The question is which of 9 crystals of three elements reaches an elastic constant C33 of 144.28 GPa, within 5.00 GPa. We answer it by calculating one candidate after the other with PET-OMat-S in UPET 0.3.1. For each candidate, the table lists the volume per atom from earlier calculations.

| candidate | structure | volume per atom (Å³) |
|---|---|---|
| CaLi9Co2 | P6/mmm | 17.68 |
| CdP2O6 | P-31m | 10.10 |
| Ga4In3Sb7 | R3m | 32.84 |
| ScTaPd6 | P4/mmm | 15.78 |
| GaAuS2 | P-3m1 | 18.36 |
| LiCdCu6 | P4/mmm | 12.97 |
| CaAs2O6 | P-31m | 11.99 |
| In2Ni2Au | P3m1 | 17.43 |
| CdHg4S5 | P3m1 | 26.84 |

A useful guide comes from earlier results for crystals of three elements. Those with a larger volume per atom mostly have a lower elastic constant C33, so we pick candidates with this in mind.

First we calculate CaLi9Co2 and find 30.54 GPa.

Since we are below the target, we choose a crystal with a smaller volume per atom. CdP2O6, at 10.10 Å³, gives 192.97 GPa.

Joining the last two results by a straight line, we expect the target at a volume per atom near 12.37 Å³. The closest remaining candidate is CaAs2O6 (11.99 Å³), which gives 143.83 GPa.

This value is within the tolerance, so this crystal is the one we wanted.